Which of 8 crystals of space group R3m has an effective hole mass of 0.898 mₑ, within 0.030 mₑ? The effective hole mass is calculated with LDA in Quantum ESPRESSO, one candidate at a time. Before these calculations, the structures were relaxed with a different method, PBEsol. The following table lists the minimum direct gap of the candidates. All values come from earlier calculations.

```
candidate,minimum direct gap (eV)
CdSnSe2,0.67
ZnSiN2,0.80
Ga4In3P7,0.61
TiSi2N4,1.54
Rb2SeI3Cl3,1.40
HfTiPb2O6,2.74
Al5SbAs4,0.60
NaCNO,4.36
```

Earlier work on crystals of space group R3m shows a trend. A larger minimum direct gap mostly comes with a larger effective hole mass. The next candidate is chosen with this in mind. The first candidate is ZnSiN2. Its effective hole mass comes out at 0.621 mₑ. Since the result is too low, TiSi2N4 comes next. Its minimum direct gap of 1.54 eV is larger. The calculation gives 1.025 mₑ. A linear estimate from the last two results points to a minimum direct gap near 1.31 eV. The closest remaining candidate is Rb2SeI3Cl3 (1.40 eV). Its result is 0.858 mₑ. No crystal was found. The window for the minimum direct gap was 1.40 eV to 1.54 eV. This window follows from the data and from the rule behind the search. None of the untried candidates falls inside it. The closest result was 0.858 mₑ, for Rb2SeI3Cl3.